We look for the biaxial strain in the (0001) plane at which Cd5Te2Se2S (R3m) has a density of 5.39 g/cm³. A result within 0.02 g/cm³ of this counts as a match. All runs use PBE in VASP. We cannot choose any setting we like here. The only ones we can run are -4.5, -3, -1.5 and 0 %.

The first run, at 0 %, gives 5.31 g/cm³.

Let us use what we know from physics. The current value is too low, and stretching a crystal usually lowers its density. That points us toward -3 %, and the calculation gives 5.50 g/cm³.

A linear estimate from the last two runs puts the target at about -1.3 %. The nearest setting we can use is -1.5 %, which gives 5.40 g/cm³.

Because this is within the tolerance, the search is finished after three runs.